# Finding the biaxial strain in the (111) plane at which BP (zinc blende) reaches a set phonon-limited electron mobility at 300 K in the strained plane

This search looks for the biaxial strain in the (111) plane at which the phonon-limited electron mobility at 300 K in the strained plane of BP (zinc blende) equals 1177.22 cm²/(V s) within 50.00 cm²/(V s). Each run is an r2SCAN calculation in VASP. For the mobility, the bands were fitted to HSE06 in VASP, and the electron–phonon couplings come from a GGA in Quantum ESPRESSO. Only the following settings can be used for a run: -3.6, -2.4, -1.2 and 0 %.

Starting at −3.6 %, I get 429.89 cm²/(V s).

Run one was made at the extreme setting and fell short of the target. With the remaining settings all on one side, −2.4 % came next. Its result was 613.83 cm²/(V s).

Moving the same way again, I run at 0 %, since the last step did not go far enough. The result is 1513.84 cm²/(V s).

From the last two runs, a linear estimate gives roughly −0.9 %. I use −1.2 %, as close as the settings allow, and get 1153.18 cm²/(V s).

That is within the tolerance, so the search stops here.